# Search over biaxial strain in the (10-10) plane for the target in-plane stress of NaFeN (P6_3mc)

At what biaxial strain in the (10-10) plane does the in-plane stress of NaFeN (P6_3mc) reach 0.855 GPa, within 0.200 GPa? Calculations with PBE in VASP were used to find out. Bear in mind that we can only look at -1, -0.5, +0.5 and +1 %, since those are the settings for which runs can be done here.

At −1 %, the starting point, the result is −1.677 GPa. The value so far is too low. Since more stretching needs more tensile stress, the next setting to try is −0.5 %, which gives −0.814 GPa. A straight-line estimate through the last two runs lands at about +0.47 %. Since +0.5 % is the nearest available setting, that was run next, giving 0.792 GPa. The search is finished: the result lies within the tolerance, reached in three runs.